Among 9 nitrogen interstitials, we look for one with a defect formation energy of -3.91 eV within 0.10 eV, calculating candidates one at a time with PET-OMat-S in UPET 0.3.1. Earlier calculations give the following values of maximum shift of a host atom for the candidates.

| candidate | crystal structure | defect | max. shift of a host atom (Å) |
|---|---|---|---|
| YS | rock salt | N interstitial, cell of 33 atoms | 0.36 |
| YbC6 | P6_3/mmc | N interstitial, cell of 57 atoms | 0.45 |
| Ti3Al | P6_3/mmc | N interstitial, cell of 25 atoms | 0.06 |
| Pt | fcc | N interstitial, cell of 28 atoms | 0.18 |
| CoPd | R-3m | N interstitial, cell of 33 atoms | 0.14 |
| YGa2N3 | P3m1 | N interstitial, cell of 25 atoms | 0.42 |
| Sb | R-3m | N interstitial, cell of 33 atoms | 0.52 |
| Sc2AlGaN4 | P3m1 | N interstitial, cell of 33 atoms | 0.22 |
| Ga2InN3 | P3m1 | N interstitial, cell of 25 atoms | 0.77 |

Since earlier results for nitrogen interstitials show that a larger maximum shift of a host atom mostly goes with a higher defect formation energy, the choice follows this trend.

The N interstitial in YS comes first and gives -0.49 eV. Too high. The next candidate has a smaller maximum shift of a host atom: the N interstitial in CoPd, at 0.14 Å, gives 0.83 eV. The N interstitial in CoPd moved away from the target despite the rule of thumb, showing that the maximum shift of a host atom does not decide alone. The search continues. A smaller maximum shift of a host atom should lower the result, so the N interstitial in Ti3Al (0.06 Å) is calculated next, giving -3.94 eV. This is the crystal sought, and the search ends.